We want the biaxial strain in the (0001) plane at which InSb (wurtzite) has an in-plane stress of 0.955 GPa, give or take 0.200 GPa. To find it we run r2SCAN calculations with VASP. Keep in mind, though, that runs are possible at -2, -1, +1 and +2 % and nowhere in between.

Beginning at -1 %, the result is -1.011 GPa.

The value so far is too low, and since more stretching needs more tensile stress, the next setting to try is +1 %, which gives 0.915 GPa. That result is within the tolerance, and the search ends.